Among 15 crystals that contain gallium, we look for one whose maximum zone-centre phonon frequency without LO shift is 315 cm⁻¹, give or take 9 cm⁻¹, using PET-OMat-S+D3(BJ) in UPET 0.3.1 to calculate one candidate after another. Each candidate's mean nearest-neighbour distance has been calculated before. The values are as follows.

```
candidate	mean nearest-neighbour distance (Å)
GaSe (C2/m)	2.4751
GaTlTeSe (P-6m2)	2.6956
Ga3InSbAs3 (Cm)	2.5036
Ga4Te2SeS (P3m1)	2.4984
GaAsP2 (Cm)	2.3596
AlGaIn4Sb6 (Cm)	2.7319
Sc3Al2GaN6 (Amm2)	1.9712
GaTlSeS (P-6m2)	2.5532
AlGa4In2P7 (Imm2)	2.4011
Ga2SeS (R3m)	2.4121
Ga3InTe4 (P3m1)	2.6337
Ga3Te2Se (Cm)	2.5266
GaInBiAs (R3m)	2.5811
Ga8Te2Se3S3 (Cm)	2.4471
GaIn2Sb3 (P3m1)	2.7448
```

Earlier results for crystals that contain gallium show that those with a larger mean nearest-neighbour distance mostly have a lower maximum zone-centre phonon frequency without LO shift. This guides the choice of the next candidate. First up is GaSe, which gives 292 cm⁻¹. The result is too low. Aiming higher, we pick a candidate with a smaller mean nearest-neighbour distance, namely Ga8Te2Se3S3 with 2.4471 Å, and obtain 310 cm⁻¹. This is the crystal the search was looking for, found after two runs.